The density of CoSbS (Pmn2_1) depends on the biaxial strain in the (100) plane. We seek the setting that gives 7.189 g/cm³, within 0.010 g/cm³, using calculations with PBEsol in CP2K. The admissible settings for a run are -3, -2, -1 and 0 %. No other values can be treated.

A first calculation at 0 % gives a value of 6.925 g/cm³. We know from physics that stretching a crystal usually lowers its density. With the present value too low, the appropriate next setting is -2 %, and the calculation there gives 7.100 g/cm³.

A straight line through the last two runs reaches the target at about -3.0 %. The nearest available setting is -3 %, which gives 7.193 g/cm³. The result therefore meets the target within the tolerance. In total, three runs were needed.